The task is to find, among 15 crystals of space group P6/mmm, a crystal with a density of 10.53 g/cm³, within 0.40 g/cm³. Each candidate is calculated in turn with PBE in VASP.

Here are the candidates together with their known mean atomic mass.

```
candidate  mean atomic mass (u)
Hf2W                     180.27
ZnPb2                    159.93
Zr2Br                     87.45
In4Ru                    112.07
TaAl2F                    63.48
OsSe4                    101.22
Ge2SbO                    70.75
Nb3BN2                    52.92
Li2ZrO2                   27.42
Ge5Sn                     80.31
Ba2ZrO3                   68.98
Ti2SnS                    61.63
Ca2Be                     29.72
GaSi3S2                   36.35
BaOs2                    172.60
```

Among crystals of space group P6/mmm, a higher mean atomic mass has mostly gone with a higher density in earlier results, which helps us decide what to try. We start with Nb3BN2, whose density comes out as 6.67 g/cm³. Since the result is below the target, we pick a crystal with a higher mean atomic mass, namely In4Ru (112.07 u). It gives 7.72 g/cm³. That is too low, so the next candidate should have a higher mean atomic mass: BaOs2, with 172.60 u. It gives 13.51 g/cm³. We need to come down, so we try a lower mean atomic mass: ZnPb2 at 159.93 u, which gives 9.31 g/cm³. After four runs, the search ends without a match. Judging by the results so far and the rule that guided the search, the crystal we want should have a mean atomic mass between 159.93 u and 172.60 u, but none of the untried candidates falls in that range. The closest result came from ZnPb2, at 9.31 g/cm³.